### Strain along [0001] under uniaxial stress needed for a given band gap in ZnSnO3 (R3c)

We look for the strain along [0001] under uniaxial stress that brings the band gap of ZnSnO3 (R3c) to 4.034 eV, within 0.007 eV, using DD-r2SCANH calculations in the unnamed plane-wave code. Structures had been relaxed with r2SCAN before these calculations. Only the settings 0, +0.75, +1.5 and +2.25 % are available for runs.

Starting at +2.25 %, the result is 3.992 eV. An extreme setting was tried first, and its value is too low. The search therefore moves to the remaining side, starting with +1.5 %, which yields 4.039 eV. That is within the tolerance. The search stops here, after two runs.